The goal is a density of 7.94 g/cm³ for HfSe2 (P4_2/nmc), with a tolerance of 0.01 g/cm³, and the setting we vary is the pressure. Each run is a PBE calculation in VASP. Runs exist for 0, 0.5, 1, 1.5 and 2 GPa. Those are the only settings we can pick from.

Our first setting is 2 GPa, and it gives 7.99 g/cm³.

The current value is too high. It is known that pressure raises the density. Following that, the next setting is 1.5 GPa, with a result of 7.94 g/cm³.

That is within the tolerance, so the search ends here, after two runs.